# Which pressure gives Ba2Au3Sb3O8 (R32) the lattice parameter a we want?

At which pressure does the lattice parameter a of Ba2Au3Sb3O8 (R32) reach 9.06 Å, within 0.01 Å? We answer this with MACE-MPA-0 calculations in MACE. The settings you can choose from are 0, 2.5, 5 and 7.5 GPa, and nothing in between can be run.

We start at 5 GPa and get 8.99 Å. We move to 2.5 GPa, since the value so far is too low and pressure usually shortens the lattice parameters. This run gives 9.06 Å. That meets the target of 9.06 Å within the tolerance, and the search ends.